To find the biaxial strain in the (0001) plane at which the minimum direct gap of CdCN2 (R-3m) comes to 2.812 eV, give or take 0.006 eV, I did a series of r2SCAN runs in the unnamed code. Runs are possible at -1, -0.5, 0, +0.5 and +1 % and at no other settings.

At +1 % the result is 2.728 eV.

Since the starting setting was already an extreme one and the result was too low, I could only move in one direction. The next run, with +0.5 %, gives 2.758 eV.

Drawing a straight line through the last two results puts the target near -0.40 %. So next is -0.5 %, giving 2.815 eV.

That is close enough to 2.812 eV, so I ended the search here.

Below is the full list of runs, in the same order as I carried them out.

```
strain (%)  minimum direct gap (eV)
1                             2.728
0.5                           2.758
-0.5                          2.815
```